Searching crystals of three elements for a given minimum direct gap

This search runs through 14 crystals of three elements one by one. It stops at a minimum direct gap of 4.222 eV, within 0.100 eV. All calculations use revPBE+D3 in SIESTA 5.4.2. The mean nearest-neighbour distance of every candidate is known from earlier calculations. It is listed below.

| candidate | structure | mean nearest-neighbour distance (Å) |
|---|---|---|
| MgZnO2 | Pmn2_1 | 2.001 |
| Na2CO3 | C2/m | 1.697 |
| Ga2TeSe | R3m | 2.533 |
| Zn3CdS4 | Pm | 2.357 |
| GaAlN2 | R-3m | 2.059 |
| MgSiN2 | I-42d | 1.849 |
| BiSb3S6 | R3m | 2.760 |
| GeSnO4 | I4_1md | 1.949 |
| Cd3SeS2 | Imm2 | 2.554 |
| Zn3CdTe4 | Pm | 2.687 |
| CdSnO2 | P4/nmm | 2.263 |
| Ga4SbP3 | P-43m | 2.440 |
| SrSnO3 | Imma | 2.183 |
| Zn3CdSe4 | Pm | 2.486 |

For crystals of three elements, mean nearest-neighbour distance and minimum direct gap tend to move in opposite directions. Earlier results show a larger mean nearest-neighbour distance mostly paired with a smaller minimum direct gap. This steers the choice.

The opening candidate, MgZnO2, yields 2.004 eV. That is too low. The next candidate has a smaller mean nearest-neighbour distance: Na2CO3, at 1.697 Å. It gives 4.201 eV. This is the crystal sought. The search ends after two runs.